The question is which uniaxial strain along z brings the pressure of BaZrO3 (cubic perovskite) to 4.25 GPa within 0.20 GPa. It is answered by runs with PBEsol in the unnamed plane-wave code. Results can be obtained at -3, -2.4, -1.8, -1.2 and -0.6 % only.

The search begins at -0.6 %, which gives 1.00 GPa.

So far the value is too low. It is known that stretching a crystal lowers the pressure in it. This points to -1.8 % as the next setting. The result is 3.17 GPa.

The linear estimate from the last two runs is about -2.40 %. The next run uses the nearest available setting, -2.4 %, and gives 4.34 GPa.

This matches the target of 4.25 GPa within the tolerance. The search stops here.